For Cu6Ag6Sn3Sb (Pmm2), the density is to reach 9.78 g/cm³, within 0.01 g/cm³. The biaxial strain in the (001) plane needed for this is found with PBEsol calculations in VASP 6.6.1. The calculations cover only the settings -4.5, -3, -1.5 and 0 %.

Starting at 0 %, the value is 9.63 g/cm³. The next run uses -3 % and gives 9.74 g/cm³. This choice follows from the last result, which was too low, and from the fact that stretching a crystal usually lowers its density. A straight line through the last two runs reaches the target at about -4.1 %. The nearest setting available is -4.5 %. It gives 9.78 g/cm³. This is within the tolerance. The search ends here.

The following table gives every run in this section, in the order in which it was carried out.

```
strain (%)  density (g/cm³)
0                      9.63
-3                     9.74
-4.5                   9.78
```